For BaSr2Hf4PbO12 (I4/mmm), we look for the biaxial strain in the (001) plane that brings the volume per atom to 14.34 Å³, to within 0.02 Å³, using PBE calculations in VASP 6.6.1. For this, the options are -0.5, 0, +0.5 and +1 %, with nothing outside that list.

At -0.5 %, the first result is 14.24 Å³. The value so far is too low. Since stretching a crystal usually gives it more volume, the next run uses 0 %, which gives 14.35 Å³. Close enough to 14.34 Å³, so no further runs are needed. By interpolation, the setting for exactly 14.34 Å³ would be about -0.045 %.